### Searching crystals that contain barium for a chosen transverse speed of sound

The question is which of 14 crystals that contain barium has a transverse speed of sound of 1.86 km/s, within 0.09 km/s. The transverse speed of sound is calculated for one candidate at a time with SevenNet-l3i5 in SevenNet.

Already known for all candidates is the mean atomic mass. It appears in the table.

| candidate | mean atomic mass (u) |
|---|---|
| Ba2ScHfO6 (Fm-3m) | 59.4 |
| BaCu3Ru4O12 (Im-3) | 46.2 |
| Ba2Sb2O5 (P2_1/c) | 66.5 |
| Ba2TiTaO6 (P4/mmm) | 59.9 |
| Ba6GaBiO2 (P4/mmm) | 113.5 |
| BaSrTiSnO6 (I-4) | 48.8 |
| Ba2Fe4Se3S3 (Amm2) | 69.3 |
| BaCNClO (P2_1/m) | 43.0 |
| BaZrAl2O6 (P4/mmm) | 37.9 |
| BaCaH4 (Pmn2_1) | 30.2 |
| Ba2ZrRuO6 (P4/mmm) | 56.3 |
| BaSrPb2O6 (P4/mmm) | 73.5 |
| BaGeO3 (cubic perovskite) | 51.6 |
| Ba2MnHgO4 (P4/mmm) | 74.3 |

This search draws on earlier results for crystals that contain barium. In those, the transverse speed of sound was mostly lower when the mean atomic mass was higher. The next candidate is chosen accordingly.

First, BaCu3Ru4O12 is calculated. It gives 3.10 km/s.

The value is too high. The search moves to a higher mean atomic mass. For BaSrPb2O6, with 73.5 u, the result is 2.73 km/s.

The target is lower. Hence Ba2MnHgO4 is tried, whose mean atomic mass is higher at 74.3 u. Its value is 1.80 km/s.

The crystal matches the target within the tolerance. No further candidates are needed.